Among 11 crystals of space group Pmn2_1, is there one whose maximum zone-centre phonon frequency without LO shift comes to 2232.0 cm⁻¹, within 20.0 cm⁻¹? The maximum zone-centre phonon frequency without LO shift of each candidate is worked out in turn, using PBEsol in the unnamed code.

The table that follows sets out the mean nearest-neighbour distance for each candidate, taken from earlier calculations.

| candidate | mean nearest-neighbour distance (Å) |
|---|---|
| GaHO2 | 1.38 |
| TiZnCu2S4 | 2.27 |
| HfGeO4 | 1.94 |
| ZrGeO4 | 1.94 |
| PdPtSiGe | 2.46 |
| GaAlSb2 | 2.65 |
| Ga2SbAs | 2.50 |
| ScInN2 | 2.10 |
| TiGeO4 | 1.90 |
| In2SbCl | 2.70 |
| MnFeB2 | 1.96 |

Among crystals of space group Pmn2_1, a larger mean nearest-neighbour distance has usually gone together with a lower maximum zone-centre phonon frequency without LO shift. That pattern steers the search.

We start with MnFeB2, which gives 779.8 cm⁻¹. Since the value is below the target, a crystal with a smaller mean nearest-neighbour distance comes next. GaHO2, whose mean nearest-neighbour distance is 1.38 Å, yields 2231.9 cm⁻¹. This is the crystal being sought, so the search ends here.